The aim is to find the biaxial strain in the (0001) plane at which the strain normal to the plane of TiPb2S6 (P-3m1) reaches 1.1 %, within 0.1 %. This is determined by a series of PBE+D3(BJ) calculations in VASP. Within this study, a crystal can be evaluated at -1.5, -0.75, +0.75 and +1.5 % only.

At −1.5 %, the initial calculation yields 1.4 %.

The result up to this point is too high. Given that a crystal that is stretched in a plane usually gets thinner across it, the setting +0.75 % is examined next. It gives −0.9 %.

The results at −1.5 % and +0.75 % enclose the target. The intermediate setting −0.75 % is therefore tried, with the result 0.7 %.

The settings −1.5 % and −0.75 % are neighbours, and the target of 1.1 % lies between their results, but neither result is within the tolerance. The closer of the two is −1.5 %, with 1.4 %. A linear interpolation between them reaches the target at about −1.18 %.